A target gap between filled and empty levels among vanadium-doped crystals

Target: a gap between filled and empty levels of 0.9 eV, within 0.1 eV, among 13 vanadium-doped crystals. Each candidate is calculated with r2SCAN+rVV10 in the unnamed code, one after the other.

For each candidate, the distance to the site's neighbours is already known from earlier calculations:

```
candidate   crystal structure                            defect  mean distance to neighbours (Å)
W4Te3Se5                   Pm         V-doped, cell of 24 atoms                           2.5503
Cu2SiS3                    Cc         V-doped, cell of 36 atoms                           2.2576
ZrSiO4               I4_1/amd         V-doped, cell of 48 atoms                           1.7542
Y2Si2O7                  C2/m         V-doped, cell of 33 atoms                           1.7784
BaZrO3                 I4/mcm         V-doped, cell of 40 atoms                           1.9872
ZnAg2SnS4               I-42m         V-doped, cell of 32 atoms                           2.2337
HfSiO4               I4_1/amd         V-doped, cell of 48 atoms                           1.7536
Ca2SnO4                  Pbam         V-doped, cell of 28 atoms                           1.9962
GaP               zinc blende         V-doped, cell of 54 atoms                           2.3629
WSi2                   P6_222         V-doped, cell of 27 atoms                           2.5733
Ag2WSe4                     –  V-doped, sheet, cell of 28 atoms                           2.3163
ZrTiO4                   P2/c         V-doped, cell of 36 atoms                           1.9648
WMo2Te4Se2              P-6m2         V-doped, cell of 36 atoms                           2.5246
```

Among vanadium-doped crystals, a larger distance to the site's neighbours mostly goes with a smaller gap between filled and empty levels, according to earlier results. This guides the choice of candidates.

The search starts with V-doped WMo2Te4Se2, which gives 0.0 eV.

Since the value is below the target, a crystal with a smaller distance to the site's neighbours is chosen next. This is V-doped BaZrO3, at 1.9872 Å, and it gives 0.9 eV.

With this value inside the tolerance, the crystal is the one sought, and the workflow finishes after two runs.